# Band gap of SiC (zinc blende) as a function of biaxial strain in the (110) plane

This section describes a search for the biaxial strain in the (110) plane that brings the band gap of SiC (zinc blende) to 1.362 eV, within a tolerance of 0.020 eV. All runs used revPBE+D3 in SIESTA. Only the settings 0, +1, +2 and +3 % are accessible in these calculations.

Starting at 0 %, we obtain 1.405 eV. Because the first run was made at an extreme setting and its value came out too high, the search can move in one direction only. With +2 %, the result is 1.254 eV.

A straight line through the last two runs reaches the target at about +0.6 %. The nearest available setting is +1 %, which gives 1.327 eV. The target of 1.362 eV lies between the results for the neighbouring settings 0 % and +1 %, but neither result is within the tolerance. The closest is +1 %, with 1.327 eV. A straight line between the two results reaches the target at about +0.6 %.